This search runs through 8 films with (100) faces that contain oxygen one by one. It stops at an electron affinity of 3.48 eV, within 0.10 eV. All calculations use HSE06@PBE in GPAW. Structure relaxation used a different method: PBE.

The band gap of every candidate is known from earlier calculations. It is listed below.

\begin{tabular}{lrrr}
\hline
candidate & crystal structure & film & band gap (eV) \\
\hline
YTaO4(100) & I-4m2 & 6.0 Å & 3.550 \\
Sr2ZrSnO6(100) & I4/m & 5.8 Å & 4.527 \\
MgO(100) & P4\_2/mnm & 13.9 Å & 4.502 \\
Al2O3(100) & – & 12 Å, Al at the surface & 6.047 \\
ZrHfO4(100) & Pmmn & 3.6 Å & 5.531 \\
Sr4Sb2O(100) & I4/mmm & 10.0 Å & 0.867 \\
ZrGeO4(100) & Cmmm & 9.9 Å & 2.207 \\
NbGaO4(100) & Cmmm & 13.1 Å & 3.115 \\
\hline
\end{tabular}

Earlier results for films with (100) faces that contain oxygen show a trend. Those with a larger band gap mostly have a smaller electron affinity. This guides the choice. The search starts with MgO(100). The result is 2.32 eV. This undershoots. The search turns to NbGaO4(100), whose band gap is smaller at 3.115 eV. The result is 5.58 eV. A straight line through the last two results points to a band gap of roughly 4.008 eV. Among those left, YTaO4(100) is nearest with 3.550 eV. Its result is 3.25 eV. The search is complete, with three runs made in total. It did not find the wanted crystal. Its band gap should be between 3.115 eV and 3.550 eV, judging by the results and the search rule. The untried candidates all lie outside that range. YTaO4(100)'s result of 3.25 eV was the closest.